For AlFeCo2 (Heusler), the share of Al replaced by In that gives a bulk modulus of 169 GPa, within 2 GPa, is sought with r2SCAN calculations in the unnamed plane-wave code. Only the settings 0, 33.3, 66.7 and 100 % are available for runs.

Run one: 100 %, with 164 GPa. The first run sat at the edge of the settings and fell short. Only one side is left to try. 66.7 % comes next and yields 170 GPa. That meets the target of 169 GPa within tolerance. The search stops here, after two runs. By interpolation, about 72.2 % would give exactly 169 GPa.